For BN (Fmm2), we are looking for the biaxial strain in the (010) plane that gives a band gap of 3.36 eV within 0.01 eV. Each run is an LDA calculation in ABINIT 10.8.3. The available settings are -1, -0.5, 0, +0.5 and +1 %, and nothing in between can be run.

We started at +0.5 % and got 3.27 eV. That is too low, and one run doesn't tell us which way to go, so we tried +1 % next. It gives 3.24 eV. A straight line through the last two runs reaches the target at about −1.00 %. The nearest setting we can use is −1 %, which gives 3.36 eV. This is close enough to the target of 3.36 eV, and we stop after three runs.